Among 9 crystals of four elements, we look for a mean nearest-neighbour distance of 3.45 Å. A deviation of up to 0.05 Å is accepted. Candidates are calculated one by one with MS2, using VASP. Each candidate has a known mean atomic mass, as follows:

```json
[
  {"candidate": "NaNdMgHg", "structure": "F-43m", "mean atomic mass (u)": 98.03},
  {"candidate": "LiNdMgHg", "structure": "F-43m", "mean atomic mass (u)": 94.02},
  {"candidate": "In3SbAsP", "structure": "Cm", "mean atomic mass (u)": 95.35},
  {"candidate": "Sr2VAlO6", "structure": "Fm-3m", "mean atomic mass (u)": 34.92},
  {"candidate": "K3NaSe2O6", "structure": "P-3", "mean atomic mass (u)": 32.85},
  {"candidate": "TiNbAlC", "structure": "R3m", "mean atomic mass (u)": 44.94},
  {"candidate": "Y2ScInN4", "structure": "I-4m2", "mean atomic mass (u)": 49.20},
  {"candidate": "KNdMgHg", "structure": "F-43m", "mean atomic mass (u)": 102.06},
  {"candidate": "AlCuAgRh", "structure": "F-43m", "mean atomic mass (u)": 75.33}
]
```

In crystals of four elements, mean atomic mass and mean nearest-neighbour distance mostly rise together: a higher mean atomic mass goes with a larger mean nearest-neighbour distance. Earlier results show this, and we use it here.

We start with K3NaSe2O6. The result is 2.04 Å. The result is below the target. Next: a crystal with a higher mean atomic mass, namely KNdMgHg (102.06 u). Result: 3.46 Å. The result is within the tolerance of the target. We have found the crystal.